The question addressed is which strain along [100] under uniaxial stress brings the density of RuTe2 (Pnnm) to 8.096 g/cm³, within 0.007 g/cm³. Answers are obtained from PBE calculations carried out in CP2K. Within this study, a crystal can be evaluated at 0, +1.2, +2.4 and +3.6 % only.

Starting at +3.6 %, one obtains 8.055 g/cm³. The result up to this point is too low. Given that stretching a crystal usually lowers its density, the setting +1.2 % is examined next. It gives 8.145 g/cm³.

A straight line through the last two results reaches the target at about +2.5 %. The nearest available setting, +2.4 %, gives 8.100 g/cm³. The result lies within the tolerance, so the search is concluded.

The complete set of runs, arranged in the order in which they were made, is given in the table below.

```
strain (%)  density (g/cm³)
3.6                   8.055
1.2                   8.145
2.4                   8.100
```